We have 10 crystals of three elements and want the one whose longitudinal speed of sound is 4.1 km/s, within 0.2 km/s. Each candidate gets its own PET-OMAD-S calculation in UPET, one after another.

To start with, this is the mean nearest-neighbour distance of each candidate from earlier calculations:

| candidate | mean nearest-neighbour distance (Å) |
|---|---|
| LiMoSe2 (R-3m) | 2.5848 |
| Zr3CN (R3m) | 2.2594 |
| Li2InPb (P4/mmm) | 2.9724 |
| YGa2N3 (I-4m2) | 2.0224 |
| Na2LiSb (P6_3mc) | 2.9109 |
| Re3MoO12 (P4/mmm) | 1.8676 |
| Al3Cu3Ir2 (P3m1) | 2.4692 |
| TiSiC2 (P6_3mc) | 1.9209 |
| LiHgP (half-Heusler) | 2.6230 |
| Hf2GeN4 (Pm) | 1.9417 |

For crystals of three elements, earlier results show that the mean nearest-neighbour distance and the longitudinal speed of sound mostly move in opposite directions, with a larger mean nearest-neighbour distance going along with a lower longitudinal speed of sound, and that guides the search. The first calculation is for Re3MoO12, and the result is 7.9 km/s. We're above the target, so we pick LiMoSe2, whose mean nearest-neighbour distance of 2.5848 Å is larger. That gives 4.1 km/s. So the search stops here, since this crystal is the one we were after, found after two runs.